# Choosing the share of Al replaced by Pb that gives Al4As3P (Pmm2) a wanted lattice parameter c

We look for the share of Al replaced by Pb at which Al4As3P (Pmm2) has a lattice parameter c of 5.8428 Å. A deviation of up to 0.0100 Å is accepted. The calculations use PBEsol in VASP. The available settings are limited to 0, 6.25, 12.5 and 25 %.

The search starts at 0 %. The result is 5.6183 Å. The first run was made at a setting at one end of the range, and its value was too low, so only settings on one side remain. The next run therefore uses 12.5 %, which gives 5.7067 Å. A straight line through the two latest runs suggests about 31.7 %. The run is made at 25 %, the closest available setting. It gives 5.8484 Å. This value is close enough to 5.8428 Å. The search ends after three runs.